Of 10 crystals that contain gallium, we looked for one with a formation energy of -0.63 eV/atom to within 0.04 eV/atom, calculating the formation energy with r2SCAN+rVV10+SOC in the unnamed code for one candidate at a time.

From earlier calculations, the candidates had the following values of mean nearest-neighbour distance:

| candidate | structure | mean nearest-neighbour distance (Å) |
|---|---|---|
| Ga3InTe4 | P3m1 | 2.615 |
| GaCuS2 | I-42d | 2.284 |
| La2GaIn | P4/mmm | 3.299 |
| Ga2Cu2TeS3 | C2 | 2.326 |
| Ga3InS4 | P3m1 | 2.380 |
| YSc2Ga2N5 | Imm2 | 2.174 |
| GaCuTe2 | I-42d | 2.576 |
| GaInAg2 | P4/mmm | 2.938 |
| Mg2GaAuS4 | I-42m | 2.346 |
| KMg2GaS4 | I-42m | 2.415 |

Earlier results for crystals that contain gallium showed that those with a larger mean nearest-neighbour distance mostly had a higher formation energy, and this guided the choice. For the first candidate, KMg2GaS4, the formation energy came out as -1.42 eV/atom. The result was below the target, so La2GaIn came next, at a larger mean nearest-neighbour distance of 3.299 Å. It gave -0.64 eV/atom. This crystal was the one sought, which ended the search.